Using PBEsol in VASP 6.6.1, we looked for the strain along [100] under uniaxial stress at which the volume per atom of HfCrAgS4 (P2/m) comes to 19.339 Å³, allowing a deviation of 0.010 Å³. Calculations are available only at -0.8, 0, +0.8 and +1.6 %, so the answer is limited to these settings.

At 0 %, the starting point, the result is 19.281 Å³.

Given that stretching a crystal usually gives it more volume, a value that is too low points toward +1.6 %, and the run there gave 19.407 Å³.

A straight line through the last two runs reaches the target at about +0.74 %. The nearest available setting is +0.8 %, which gives 19.344 Å³.

The target, 19.339 Å³, is thus reached within the tolerance after three runs, and the search ends.